# Tuning the lattice parameter a of CuHgAs (P4/nmm) by pressure

For CuHgAs (P4/nmm), the pressure is varied until the lattice parameter a is 3.8475 Å within 0.0040 Å. All runs use PET-MAD-S 1.6 in UPET 0.3.1. Runs are possible only at the following settings: 0, 1.5, 3 and 6 GPa.

First run at 0 GPa: 3.8969 Å. The value so far is too high. Since pressure usually shortens the lattice parameters, the next run uses 1.5 GPa, which gives 3.8713 Å. The last two runs, joined by a straight line, put the target at about 2.9 GPa. The run at 3 GPa, nearest available, gives 3.8490 Å. That is close enough to the target, so the search stops here.

The table below gives every run in order of execution.

```
pressure (GPa)   a (Å)
0               3.8969
1.5             3.8713
3               3.8490
```